I was looking for one among 10 crystals of three elements with a band gap of 0.75 eV, to within 0.10 eV. Each candidate was calculated in turn in GPAW using PW91.

The table below lists the mean nearest-neighbour distance of each candidate, taken from earlier calculations.

```
candidate,structure,mean nearest-neighbour distance (Å)
GaAlAs2,P-4m2,2.4834
ZnCdTe2,P-4m2,2.7258
SiGeO4,I-4,1.6655
SrCdF4,P4/mmm,2.4207
GaAlP2,P-4m2,2.3864
BaTiO3,P4mm,2.0929
Zn3CdSe4,Amm2,2.4922
Zn2NiAu,Heusler,2.6422
Mg2SeS,P-4m2,2.5064
GaAlN2,P-4m2,1.9290
```

In earlier results for crystals of three elements, the band gap was mostly smaller when the mean nearest-neighbour distance was larger, which I used to pick the next candidate.

The first candidate was SiGeO4, and its band gap came out as 4.54 eV. That was too high, so I took a crystal with a larger mean nearest-neighbour distance next: Mg2SeS, with a mean nearest-neighbour distance of 2.5064 Å. It gave 2.76 eV. Too high, so I moved to a larger mean nearest-neighbour distance and tried ZnCdTe2, whose mean nearest-neighbour distance is 2.7258 Å. The result was 0.73 eV. That was within the tolerance of the target, so this crystal was the one I was looking for.